For Pt2Sn2SeS7 (P3m1), we look for the biaxial strain in the (0001) plane that brings the density to 6.32 g/cm³, within 0.01 g/cm³. The runs are done with PBE+D3(BJ) in VASP. Runs can only be done at -2.25, -1.5, -0.75 and 0 %. Nothing in between is available.

A first run at -2.25 % gives a value of 6.41 g/cm³. We know that stretching a crystal usually lowers its density. With the value so far too high, the next setting to try is -0.75 %. It gives 6.35 g/cm³.

Joining the last two results by a straight line gives about 0.00 % for the target. At 0 %, the nearest setting, the result is 6.32 g/cm³. This meets the tolerance, which ends the search after three runs.